Target formation energy within crystals of space group Cmcm

Among 9 crystals of space group Cmcm, one with a formation energy of -2.389 eV/atom within 0.070 eV/atom is sought. PBE+U calculations in VASP 6.6.1, one candidate at a time.

Known volumes per atom of the candidates, taken from earlier calculations, are listed below.

| candidate | volume per atom (Å³) |
|---|---|
| GdAl8Cd2Ir2 | 17.2 |
| Gd3Al2Ge2 | 23.1 |
| NaVSiO4 | 11.1 |
| Rb3Co2O4 | 18.6 |
| VMnNiO4 | 12.1 |
| LiVFeO4 | 11.5 |
| CsLi3Gd2Te5 | 32.4 |
| Na4GaFeO5 | 13.2 |
| NaVFeO4 | 12.8 |

In earlier results for crystals of space group Cmcm, volumes per atom and formation energies mostly rise together: a larger volume per atom usually means a higher formation energy. This guides the choice. The first candidate, NaVSiO4, gives -2.739 eV/atom. Below the target, so a larger volume per atom is tried next. Na4GaFeO5, at 13.2 Å³, gives -1.797 eV/atom. The last two results, joined linearly, point to a volume per atom of about 11.9 Å³. Of those left, VMnNiO4 is closest (12.1 Å³). Result -1.825 eV/atom. Above the target, so a smaller volume per atom is tried next. LiVFeO4, at 11.5 Å³, gives -2.219 eV/atom. Search ended without a match after four runs. The results so far and the search rule place the wanted volume per atom between 11.1 Å³ and 11.5 Å³, but no untried candidate falls in that range. Closest result: LiVFeO4, with -2.219 eV/atom.